The goal is a maximum zone-centre phonon frequency without LO shift of 677.40 cm⁻¹ for SrRu2O6 (P-31m), within 0.80 cm⁻¹. We change the biaxial strain in the (10-10) plane and calculate the maximum zone-centre phonon frequency without LO shift with r2SCAN, using the unnamed plane-wave code. Pick the setting from this list: -1.6, -0.8, 0, +0.8 and +1.6 %. Other values cannot be run.

Run 1 is at −0.8 %. We get 672.49 cm⁻¹.

This is too low. One run does not show which way to go. So we make a second run at −1.6 %. It gives 676.93 cm⁻¹.

The result is within the tolerance. The search is done.